# Target longitudinal speed of sound of ZrC (rock salt): search over the share of Zr replaced by Ta

We search for the share of Zr replaced by Ta that gives ZrC (rock salt) a longitudinal speed of sound of 7.90 km/s within 0.06 km/s. The longitudinal speed of sound is calculated with r2SCAN+D3(BJ)-ATM in the unnamed code. Only the settings 0, 25, 50 and 75 % are available for calculation.

A first calculation at 0 % gives 8.42 km/s. At the starting setting, which lies at one end of the range, the value came out too high. All remaining candidates lie on one side of this setting. Of these, 50 % was run next. Its result is 7.41 km/s. The last two runs, joined by a straight line, point to about 26 %. The closest available setting, 25 %, gives 7.89 km/s. With 7.89 km/s, the run at 25 % meets the target of 7.90 km/s. The search used three runs.

Every run described above appears in the table below, listed in the order it was made.

```
share replaced (%)  longitudinal speed of sound (km/s)
0                                                 8.42
50                                                7.41
25                                                7.89
```